**Searching crystals of space group P3m1 for a target formation energy**

The question here is which of 8 crystals of space group P3m1 has a formation energy of -0.669 eV/atom, within 0.100 eV/atom, with the formation energy calculated for one candidate at a time at the PW91 level in VASP. The table below gives the mean atomic mass of each candidate, which is known beforehand.

```
candidate  mean atomic mass (u)
Zn3TeSeS                   72.5
ZrHfVO6                    46.3
TaNbSi                    100.6
Ga2InAsP2                  65.2
LiInTe2                    94.2
SiSnPbC                    91.5
ZrHfSnO6                   53.8
ZrHfTiO6                   46.0
```

For crystals of space group P3m1, earlier results show that the mean atomic mass and the formation energy mostly rise together, with a higher mean atomic mass usually coinciding with a higher formation energy, and the search made use of this. The first calculation, for SiSnPbC, returns 0.621 eV/atom. Because the last value is too high, Zn3TeSeS is chosen next for its lower mean atomic mass of 72.5 u, yielding -0.624 eV/atom. This crystal is therefore the one that was sought, and the search ended there.